### The pressure at which CaZr2PbO6 (Amm2) attains a chosen lattice parameter a

Using SIESTA with PBEsol, we looked for the pressure at which CaZr2PbO6 (Amm2) attains a lattice parameter a of 4.094 Å, accepting results within 0.002 Å. Runs are available at 0, 4, 8 and 16 GPa and at no other settings.

Beginning at 0 GPa, we find 4.115 Å.

The value so far is too high. Since pressure usually shortens the lattice parameters, the next run moved to 4 GPa, which gave 4.108 Å.

The direction was right, but the step was too small. A run at 16 GPa gives 4.065 Å.

A straight line through the last two runs reaches the target at about 7.9 GPa. The nearest available setting is 8 GPa, which gives 4.094 Å.

That result lies within the tolerance, and no further runs were needed. The search took four runs in total.

The runs are gathered below, in the same order in which they were performed.

| pressure (GPa) | a (Å) |
|---|---|
| 0 | 4.115 |
| 4 | 4.108 |
| 16 | 4.065 |
| 8 | 4.094 |